# The band gap of crystals of three elements and a search for a chosen value

Among 17 crystals of three elements, I searched for the one whose band gap is 2.301 eV, with a tolerance of 0.200 eV. I calculated the band gap for each candidate in turn using revPBE in GPAW 26.7.0. Before these calculations, I had relaxed the crystal structures with r2SCAN. Since the mean atomic mass was already available for all candidates, I collected it in this table.

| candidate | mean atomic mass (u) |
|---|---|
| Nb2AsP (Cm) | 73 |
| Tl3AsSe3 (R3m) | 132 |
| Cs2SnI6 (Fm-3m) | 127 |
| ZrTa2C3 (P-3m1) | 82 |
| BaPd2Bi2 (P4/mmm) | 154 |
| CsAuBr3 (I4/mmm) | 114 |
| AlIn2Sb3 (Imm2) | 104 |
| Ag2AuBi (F-43m) | 155 |
| TiSiGe (Fdd2) | 50 |
| MnCO3 (R-3c) | 23 |
| CsAuI3 (I4/mmm) | 142 |
| HfSiO4 (Fmmm) | 45 |
| Al4InSb5 (Cm) | 83 |
| Al2BN3 (P3m1) | 18 |
| ScTaO4 (Cmc2_1) | 48 |
| SnSiO4 (Fmmm) | 35 |
| CdHgS2 (R3m) | 94 |

My choice was guided by a trend in earlier results for crystals of three elements: those with a higher mean atomic mass mostly have a smaller band gap. My first calculation was for CdHgS2, with a result of 0.284 eV. This was too low, so I chose a crystal with a lower mean atomic mass next: SnSiO4, whose mean atomic mass is 35 u. It gave 2.401 eV. That meets the target of 2.301 eV within the tolerance, so this is the crystal I wanted, found after two runs.